# Search over thickness of a film with (110) faces for a target electron affinity in ZnO (zinc blende)

At which thickness of a film with (110) faces does the electron affinity of ZnO (zinc blende) come to 4.556 eV, within 0.010 eV? r2SCAN calculations in VASP were used to find out. Runs were restricted to 6.4, 8.1, 9.7 and 11.3 Å.

Run one was done at 11.3 Å and gave 4.633 eV. Since the first run was already at the limit of the range and gave too high a value, the remaining settings all lay in one direction. 9.7 Å was selected next. Result: 4.560 eV. The result met the target of 4.556 eV within the tolerance, so no further runs were made.